At which strain along [010] under uniaxial stress does the volume per atom of Al4SbAsP2 (Pmm2) come to 23.183 Å³, within 0.020 Å³? The question was answered with PBEsol calculations carried out in Quantum ESPRESSO 7.5. Runs are available at -2, -1, 0, +1 and +2 % and at no other settings, which means the setting in question can only be one of these.

At -2 %, the first value obtained is 22.753 Å³. It is known that stretching a crystal usually gives it more volume. With the current value too low, this pointed the search toward 0 %, and the run there gave 22.980 Å³. A linear estimate from the last two results places the target near +1.8 %. The closest setting available is +2 %, where the value is 23.189 Å³. This satisfies the tolerance, and the search is complete.